At which biaxial strain in the (0001) plane does the density of La (hcp) reach 6.94 g/cm³, within 0.01 g/cm³? Calculations with LDA in VASP 6.6.1 answer this. Only the settings 0, +1, +2 and +3 % are available for a run, and the search stays within them.

A first run at +1 % returns 7.01 g/cm³.

So far the value is too high. We know that stretching a crystal usually lowers its density. This points to +2 % as the next setting, and it yields 6.94 g/cm³. This meets the target of 6.94 g/cm³ within the tolerance, after two runs in total.